The runs below search 10 crystals of three elements for one with a band gap of 1.285 eV, within 0.050 eV. Candidates are taken in turn, and each is calculated with B3LYP in PySCF. The geometries come from an earlier relaxation with r2SCAN and were kept as they were for the present calculations. The table below gives the mean atomic mass of each candidate, which was already known before the search began.

| candidate | structure | mean atomic mass (u) |
|---|---|---|
| RbSnI3 | cubic perovskite | 116.98 |
| Ge3SnTe4 | Pmmm | 105.88 |
| CdSiAs2 | I-42d | 72.58 |
| B2AsN | P-4m2 | 27.64 |
| AlIn3Sb4 | Amm2 | 107.31 |
| B2PN | P-4m2 | 16.65 |
| KSnI3 | cubic perovskite | 107.70 |
| KGeI3 | cubic perovskite | 98.49 |
| CsSnI3 | cubic perovskite | 126.46 |
| BaTiF6 | R-3m | 37.40 |

Since earlier results for crystals of three elements show that those with a higher mean atomic mass mostly have a smaller band gap, the mean atomic mass served as a guide in choosing the next candidate. For Ge3SnTe4, the first crystal tried, the result is 0.422 eV. To bring the value up, the search turns to KGeI3, which has a lower mean atomic mass of 98.49 u. Its result is 1.268 eV. The search ends with KGeI3, whose value of 1.268 eV meets the target after two runs in total.